# Tuning the energy above the undeformed crystal of Sn (diamond) by biaxial strain in the plane normal to [001]

For Sn (diamond), we want the biaxial strain in the plane normal to [001] at which its energy above the undeformed crystal equals 1.3 meV/atom within 0.4 meV/atom. Runs with r2SCAN in the unnamed plane-wave code settle this. The settings available for the runs were +0.5, +1, +1.5, +2, +2.5 and +3 %, and no others.

We start at +2 %, which gives 5.7 meV/atom. The value so far is too high. Since the energy rises as the crystal is deformed further, the next setting should lie on the side that corrects this, so we try +0.5 %, which gives 0.4 meV/atom. Since the results at +0.5 % and +2 % bracket the target, the next run is at +1.5 %, in between. The result is 3.3 meV/atom. The runs at +0.5 % and +1.5 % lie on either side of the target, so we go to +1 % between them, which gives 1.5 meV/atom. The result is within the tolerance, so the search is complete after four runs in total.